The aim is to find the biaxial strain in the (001) plane at which TiSi2O6 (C2) has a minimum direct gap of 4.218 eV, within 0.005 eV. Each run is a PW91 calculation in VASP. The crystal structures had been relaxed beforehand with PBE. Runs are possible at -1.5, -0.75, 0, +0.75 and +1.5 % only.

Starting at +1.5 % gives 4.117 eV.

Because the first run sat at the edge of the range and its value was too low, the search can only move in one direction. +0.75 % is next and yields 4.145 eV.

From the last two runs, a linear estimate gives roughly -1.21 %. The closest setting that can be used is -1.5 %. It yields 4.221 eV.

This matches the target within tolerance. Three runs in total.